Search over biaxial strain in its plane for a target maximum zone-centre phonon frequency without LO shift of ScSbTe2Se (single layer)

Calculations with r2SCAN in the unnamed code were used to find the biaxial strain in its plane giving ScSbTe2Se (single layer) a maximum zone-centre phonon frequency without LO shift of 239.17 cm⁻¹, within 1.00 cm⁻¹. Runs were possible only at the following settings: 0, +1, +2 and +4 %.

At 0 %, the first run gave 251.24 cm⁻¹. After the first run at an extreme setting gave a value that was too high, the search was limited to settings on one side. The result for +2 % was 239.39 cm⁻¹. The result fell within the tolerance, and no further runs were needed.